## Formation energy among crystals of four elements

Calculations with r2SCAN in the unnamed code, done one candidate at a time, are used to find which of 10 crystals of four elements has a formation energy of -2.0360 eV/atom within 0.0900 eV/atom.

Known values of the mean nearest-neighbour distance from earlier calculations are collected for all candidates here.

| candidate | mean nearest-neighbour distance (Å) |
|---|---|
| ZrNb2WN4 (P3m1) | 2.1813 |
| Hf3CoNiSi3 (Cmc2_1) | 2.4338 |
| Sc7Ga5Ge6O30 (P1) | 1.8442 |
| HfTiPb2O6 (Amm2) | 2.0340 |
| In6SbAs3P2 (Cm) | 2.6127 |
| ZnCd5SeS5 (P31m) | 2.4679 |
| Hf3W3Mo2N8 (Pm) | 2.1898 |
| Cd2AgCCl (P4/mmm) | 2.4349 |
| Ba3Zr2HfO9 (P-3m1) | 2.2683 |
| Cd4HgTe4Se (R3m) | 2.7828 |

In earlier results for crystals of four elements, crystals whose mean nearest-neighbour distance is larger mostly had a higher formation energy. The search follows this rule within the family.

1. For In6SbAs3P2, the first candidate, the calculation gives -0.3371 eV/atom.
2. With the result too high, HfTiPb2O6 is chosen for its smaller mean nearest-neighbour distance of 2.0340 Å. It returns -2.6402 eV/atom.
3. A straight line through the last two results puts the target at a mean nearest-neighbour distance of about 2.1858 Å. Of the remaining candidates, Hf3W3Mo2N8 comes nearest (2.1898 Å) and gives -0.9313 eV/atom.
4. Linear estimate: a mean nearest-neighbour distance near 2.0891 Å. The closest remaining candidate is ZrNb2WN4, at 2.1813 Å, with a result of -1.1161 eV/atom.

Search outcome: based on the results so far and the rule that guided the search, the wanted crystal should have a mean nearest-neighbour distance between 2.0340 Å and 2.1813 Å. None of the untried candidates falls in that range. The closest result was that of HfTiPb2O6, at -2.6402 eV/atom.